# Finding the share of Ge replaced by Si that gives Ge3N4 (P31c) the wanted lattice parameter a

At what share of Ge replaced by Si does the lattice parameter a of Ge3N4 (P31c) come to 7.9789 Å, within 0.0200 Å? This is settled by calculations with UPET using PET-OMat-S. Only the settings 0, 66.7, 75 and 100 % are accessible to the calculations, which restricts the comparison to these points.

A calculation at 100 % provides the starting value of 7.8088 Å.

A value that is too low at the very end of the range leaves only the settings on one side to be tried, and the search accordingly moved to 75 %, where the result was 7.9332 Å.

A straight line through the last two runs reaches the target at about 65.8 %, and the nearest available setting, 66.7 %, gives 7.9827 Å.

This lies within the tolerance, and the search ended there.